# Dependence of the mean nearest-neighbour distance of YC2 (I4/mmm) on thickness of a film with (001) faces

Calculations with PBEsol in the unnamed code are used to determine the thickness of a film with (001) faces at which YC2 (I4/mmm) has a mean nearest-neighbour distance of 1.6618 Å, within 0.0010 Å. Because the runs were restricted to 6.1, 9.2, 12.3 and 15.4 Å, intermediate settings are not considered here.

At 6.1 Å, the initial calculation yields 1.6423 Å. Because the opening run at the extreme end of the range already produced a value below the target, the search could move in one direction only. At 12.3 Å the result was 1.6564 Å.

The last step moved in the right direction but not far enough. A run further on, at 15.4 Å, gives 1.6617 Å. That value is acceptable, and the search is complete.